Search for the strain along [001] under uniaxial stress that gives Ge2Sb2Te5 (Cm) a target volume per atom

At which strain along [001] under uniaxial stress does Ge2Sb2Te5 (Cm) have a volume per atom of 33.7 Å³? A deviation of up to 0.1 Å³ is accepted. The search uses PBE calculations run in CP2K 2026.2. Runs are possible only at the following settings: 0, +1, +2 and +3 %.

The search starts at 0 %. The result is 33.0 Å³.

Status: the value is too low. Known relation: stretching a crystal usually gives it more volume. Next setting: +2 %. Result: 33.4 Å³.

By a straight line through the last two points, the target lies near +3.5 %. +3 % is the nearest setting available. It yields 33.6 Å³.

This matches the target of 33.7 Å³ closely enough. The search ends.